### Finding the biaxial strain in the (001) plane that gives Ta2Nb2Mo2C3 (C2/m) a chosen in-plane stress

Here we search for the biaxial strain in the (001) plane that brings the in-plane stress of Ta2Nb2Mo2C3 (C2/m) to 9.6 GPa, to within 1.0 GPa. Each trial is a calculation with MACE-MPA-0 in MACE. Only -3, -1.5, +1.5 and +3 % are available as settings for the runs, and any answer must be chosen from among them.

A first run at −3 % gives us −15.8 GPa. With a value that is too low, we can use what physics tells us to pick the next setting. In this case more stretching needs more tensile stress, which points toward +1.5 %, and that setting gives 6.4 GPa.

The last step went in the right direction but not far enough, so we continue further to +3 %. This gives 11.6 GPa. Since +1.5 % and +3 % are neighbours and the target 9.6 GPa lies between their results, there is nothing left to try, and neither result is close enough. The best we can offer is +3 %, with 11.6 GPa. A straight line through the two results reaches the target at roughly +2.4 %.